# Picking a crystal by its formation energy from crystals that contain hafnium

Task: among 11 crystals that contain hafnium, find one with a formation energy of −1.674 eV/atom ± 0.080 eV/atom. Each candidate is calculated separately with MACE-MPA-0 in MACE 0.3.16. Table: mean nearest-neighbour distance of each candidate, from earlier calculations.

```
candidate	mean nearest-neighbour distance (Å)
HfGe2SnO6 (P4/mmm)	2.1797
HfPbO4 (Cmmm)	2.1164
Ba3HfTi2O9 (Cm)	2.1250
HfTa3W2N6 (Pmm2)	2.1866
KScHf2O6 (C2/m)	2.0730
Zr5HfN6 (C2/m)	2.2767
Sc2HfO5 (Cmc2_1)	2.0478
HfTiO4 (P4/nbm)	1.9381
HfTaN2 (P4/mmm)	2.2407
Sr4ZrHf2NbO12 (I4/mmm)	2.2260
HfSiGe2O8 (Cmmm)	1.8759
```

The mean nearest-neighbour distance serves as a guide here, since earlier results for crystals that contain hafnium show that a larger mean nearest-neighbour distance mostly comes with a higher formation energy.

Starting with HfTiO4, the formation energy comes out at −3.411 eV/atom.

Too low, so next comes a crystal with a larger mean nearest-neighbour distance: HfGe2SnO6, at 2.1797 Å. It gives −1.727 eV/atom.

That is the crystal sought. Search complete after two runs.